Finding the pressure that gives ZrNi2Si2 (I4/mmm) a wanted lattice parameter c

At which pressure does the lattice parameter c of ZrNi2Si2 (I4/mmm) reach 9.4882 Å, within 0.0050 Å? We answer this with LDA calculations in ABINIT. Keep in mind that runs can be done at 0, 2.5, 5 and 7.5 GPa and nowhere in between.

At 5 GPa, the first result is 9.4736 Å.

So far the result is too low. We know that pressure usually shortens the lattice parameters, so we move to 0 GPa and get 9.5269 Å.

From the last two runs, a linear estimate puts the target at about 3.6 GPa. At 2.5 GPa, the nearest available setting, the result is 9.5000 Å.

No setting hits the target. The neighbours 2.5 GPa and 5 GPa give results on either side of 9.4882 Å, but neither is within the tolerance. The closer one is 2.5 GPa, with 9.5000 Å. A straight line between the two reaches 9.4882 Å at about 3.6 GPa.